This study searches for the strain along [010] under uniaxial stress that brings the volume per atom of Zr2SnPbO6 (Pmm2) to 15.163 Å³, to within 0.004 Å³, using SevenNet-l3i5 calculations in SevenNet 0.13.0. Runs can be performed at -0.75, 0, +0.75 and +1.5 %, and at no settings in between.

Starting from 0 %, the first result is 15.137 Å³. At this point the result is too low. It is known that stretching a crystal usually gives it more volume. This points the search toward +0.75 %, where the value is 15.165 Å³.

At +0.75 %, the calculation gives 15.165 Å³, which meets the target of 15.163 Å³. In total, two runs were needed. Between the runs, the value would equal 15.163 Å³ exactly at roughly +0.696 %, by interpolation.